**Finding the thickness of a film with (100) faces that gives Nb8Au (I4/mmm) a chosen mean nearest-neighbour distance**

At which thickness of a film with (100) faces does the mean nearest-neighbour distance of Nb8Au (I4/mmm) come to 2.792 Å, within 0.002 Å? The following runs with r2SCAN in the unnamed plane-wave code settle this. The workflow can run calculations only at 4.8, 9.7, 14.5 and 19.3 Å.

A first run at 9.7 Å yields 2.752 Å. Since the result is too low and a single point says nothing about the direction, we add a run at 19.3 Å, which gives 2.792 Å. This meets the target within the tolerance, and the search is complete after two runs.